Finding the share of Cu replaced by Ag that gives CdCu2GeTe4 (Fmm2) its target mean nearest-neighbour distance

The question for CdCu2GeTe4 (Fmm2) is at which share of Cu replaced by Ag its mean nearest-neighbour distance reaches 2.6237 Å, within 0.0040 Å. We answer it with PET-MAD-S 1.6+D3(BJ) calculations in UPET. The settings available for runs are 0, 25, 50, 75 and 100 %, and only those.

We start at 100 % and get 2.6803 Å. Run one was already at the end of the range, and the value was too high. That leaves one direction to go, so the next run used 75 %. Result: 2.6476 Å.

From the last two runs, a linear estimate lands at about 57 %. The closest setting we can use is 50 %. Result: 2.6209 Å. Good enough: it is inside the tolerance band around 2.6237 Å, so no further runs are needed.